At which biaxial strain in the (001) plane does the mean nearest-neighbour distance of TiCoSb (half-Heusler) reach 2.532 Å, within 0.001 Å? We answer this with LDA calculations in SIESTA. The choice is limited to 0, +0.8, +1.6 and +2.4 %. A run at a setting in between is not possible.

The first run, at 0 %, gives 2.504 Å. The last run gives a value that is too low. The next setting follows from the fact that stretching a crystal usually moves its atoms apart. It is +0.8 %, and it gives 2.513 Å.

A linear estimate puts the target at about +2.49 %. We choose the nearest setting, +2.4 %. The run gives 2.532 Å. That is within the tolerance, so the search stops here.